The aim is to find the share of Al replaced by Ga that gives AlH3 (Fd-3m) a density of 2.40 g/cm³, to within 0.07 g/cm³. Runs with PET-OMat-S in UPET 0.3.1 settle the question. Runs are available only at the following settings: 0, 25, 50, 75 and 100 %.

The search starts at 50 %, which gives 1.75 g/cm³. That is too low. One run does not show which way to go, so a second run follows at 100 %. It gives 2.38 g/cm³. That is within the tolerance of the target, so the search ends after two runs in total.